Suppose we want the band gap of CaHfAl2O6 (R32) to be 5.87 eV, give or take 0.01 eV. What pressure is needed? Calculations with HSE06@PBE, using GPAW, will tell us. Note for beginners: the structures were not relaxed with the same method. That step was done beforehand with r2SCAN. Runs are possible at 0, 2.5, 5, 7.5 and 10 GPa, and at no other settings in between or beyond these.

Our first calculation is at 0 GPa. The result is 5.82 eV. Because the first run was already at an extreme setting and came out too low, only settings in the other direction remain. We therefore move to 5 GPa, which gives 5.91 eV.

A straight line through the last two runs reaches the target at about 2.8 GPa. The nearest setting available is 2.5 GPa, which gives 5.87 eV. The result is close enough to the target value of 5.87 eV, so no further runs are needed.